### Determination of the biaxial strain in the (0001) plane yielding a specified density for Al2SeS (P-6m2)

The question is at which biaxial strain in the (0001) plane the density of Al2SeS (P-6m2) comes to 2.968 g/cm³, within 0.007 g/cm³. It was answered by calculations with PBE+D3(BJ) using CP2K. Only the values -1.6, -0.8, 0, +0.8 and +1.6 % can be sampled in the calculations.

Initially, a value of 3.002 g/cm³ was obtained at 0 %. The result up to this point was too high. This, together with the fact that stretching a crystal usually lowers its density, led to +1.6 % being calculated next, and 2.933 g/cm³ was obtained. A straight line through the last two runs reaches the target at about +0.79 %. The nearest available setting, +0.8 %, gave 2.966 g/cm³. The target of 2.968 g/cm³ was thus met within the tolerance, and no further runs were made.